The task is to find, among 11 crystals of the CdI2 type, a crystal whose Fermi velocity lies within 0.2 ×10⁵ m/s of 9.2 ×10⁵ m/s. Candidates are calculated one after the other with PBEsol in VASP.

Earlier calculations provide the volume per atom for every candidate, as listed in the table.

| candidate | volume per atom (Å³) |
|---|---|
| Hf2C | 16.044 |
| W2Mo | 15.606 |
| Ta2N | 13.219 |
| Sn2O | 18.827 |
| V2N | 10.293 |
| SnTe2 | 30.146 |
| Nb2N | 13.414 |
| PtBi2 | 26.426 |
| TaW2 | 16.230 |
| Ni2Pt | 12.277 |
| NbW2 | 16.179 |

For crystals of the CdI2 type, earlier results indicate that the volume per atom and the Fermi velocity tend to rise together: a larger volume per atom mostly means a higher Fermi velocity. The choice of candidates follows this. The first result is that of NbW2: 8.2 ×10⁵ m/s. The result lies below the target. The next candidate therefore has a larger volume per atom: Sn2O, at 18.827 Å³, which gives 9.2 ×10⁵ m/s. The search ends here, as this crystal is the one that was looked for.